Which of 12 crystals that contain bromine has a volume per atom of 33.288 Å³, within 0.900 Å³? Candidates are calculated one by one with TPSS in VASP 6.6.1. The table lists the known mean atomic mass of each candidate.

```
candidate          structure  mean atomic mass (u)
Cs3SbAsBr9              P3m1                    94
Na4I3Br                Pm-3m                    69
Na2BrCl               P4/mmm                    40
BaPbPBr                 Pmm2                   114
TlBr               CsCl type                   142
Mg2PBr                 P-6m2                    40
Mg2AsBr                P-6m2                    51
RbGeBr3     cubic perovskite                    80
K2PtBr6                Fm-3m                    84
BaPbAsBr                Pmm2                   125
Na4IBr3                Pm-3m                    57
RbHgBr3     cubic perovskite                   105
```

Earlier results on crystals that contain bromine show a trend: where mean atomic mass is higher, volume per atom is mostly larger. Candidates are chosen with this in mind. Run 1, RbHgBr3: 35.912 Å³. Result too high. Next candidate Cs3SbAsBr9, mean atomic mass 94 u, lower than before. Result 40.041 Å³. The result for Cs3SbAsBr9 moved away from the target, against the rule of thumb. Mean atomic mass is not all that counts. Result too high. Next candidate Na4I3Br, mean atomic mass 69 u, lower than before. Result 33.092 Å³. The result is close enough to 33.288 Å³, so this crystal is the one. Search finished.